Finding the biaxial strain in the (001) plane that gives Y6ScGaN8 (P2/m) a target strain normal to the plane

For Y6ScGaN8 (P2/m), find the biaxial strain in the (001) plane that gives a strain normal to the plane of -1.3 %, to within 0.1 %. You compute each setting with PET-OMAD-S in UPET. For this task, you pick your runs from -2.4, -1.2, +1.2 and +2.4 % and from nothing else.

The first run, at -2.4 %, gives 1.3 %.

So far the result is too high. We know that a crystal that is stretched in a plane usually gets thinner across it. This tells us which side to search, and the next run uses -1.2 %, which gives 0.7 %.

From a linear estimate, the target lies at about +2.8 %. You run the nearest setting, +2.4 %, which gives -1.3 %.

With this result the search is complete.

Here are all the runs so far, listed in the order in which they were done.

| strain (%) | normal strain (%) |
|---|---|
| -2.4 | 1.3 |
| -1.2 | 0.7 |
| 2.4 | -1.3 |